# Target lattice parameter a for KF (rock salt), varying the pressure

For KF (rock salt), the pressure is varied until the lattice parameter a is 4.88 Å within 0.02 Å. Each run is a PET-OMAD-S calculation in UPET 0.3.1. The settings open to us are limited to 0, 5, 10 and 15 GPa.

First run at 0 GPa gives 5.31 Å. Next run: 10 GPa, chosen because the value is too high and pressure usually shortens the lattice parameters. It gives 4.98 Å.

The last two runs give a linear estimate of about 13.0 GPa. Nearest available: 15 GPa, with 4.89 Å. This is within the tolerance, so the search ends.